## The pressure at which HfPbSO2 (P4/mmm) reaches a given band gap

To find the pressure at which HfPbSO2 (P4/mmm) has a band gap of 1.31 eV (within 0.01 eV), calculations were run with LDA using FLEUR. The crystal structures had been relaxed with PBE before these calculations were made. The settings covered by the runs are 0, 3, 6 and 12 GPa. No other settings can be checked with this data.

Starting at 0 GPa, the calculation gives 1.33 eV.

The first run used a setting at one end of the available range, and its value came out too high. Only settings on one side of it remain, so the next run uses 3 GPa. It gives 1.31 eV.

Since this falls within the tolerance, the search is complete.